We run UPET with PET-OMat-S at several values of the biaxial strain in the (010) plane until the volume per atom of Si4Ge7Sn (Cm) lies within 0.040 Å³ of 22.974 Å³. Runs are possible only at -2.25, -1.5, -0.75 and 0 %, and the search therefore stays within this set.

We begin with a run at 0 %. It gives 23.509 Å³. The current value is too high. Since stretching a crystal usually gives it more volume, the search moves to -0.75 %, which gives 23.235 Å³.

A straight line through the last two runs reaches the target at about -1.46 %. The nearest available setting is -1.5 %, and it gives 22.978 Å³. This lies within the tolerance, and the search ends after three runs.